**Strain along [001] under uniaxial stress and the volume per atom of Ba2TaBiO6 (Fm-3m)**

This part of the data set records a search for the strain along [001] under uniaxial stress that brings the volume per atom of Ba2TaBiO6 (Fm-3m) to 16.199 Å³, to within 0.020 Å³, using calculations with PBE in Quantum ESPRESSO 7.5. The settings available for runs are -2, -1, 0, +1 and +2 %, and each run uses exactly one of them.

Starting at −2 %, the value obtained is 16.151 Å³. The value so far was too low, and since stretching a crystal usually gives it more volume, the search moved to −1 %, which gave 16.245 Å³. No available setting gives a result within the tolerance of the target. The two neighbouring settings −2 % and −1 % bracket 16.199 Å³, and the closer of them, −1 %, gives 16.245 Å³. A straight line between their results would reach the target at about −1.5 %.